Goal: find the share of Se replaced by S at which the lattice parameter a of WMoSe4 (P-6m2) is 3.33 Å, give or take 0.01 Å. The calculations are done with GFN1-xTB in tblite. Only a fixed set of settings is available for runs, namely 0, 25, 50 and 75 %.

At 75 %, the first calculation gives 3.25 Å. With the first run at one end of the range and its value too low, the remaining choices all lie on one side. Running 50 % gives 3.27 Å. Going further in the same direction, the run at 0 % gives 3.33 Å. The target of 3.33 Å is met within the tolerance, and the search ends here.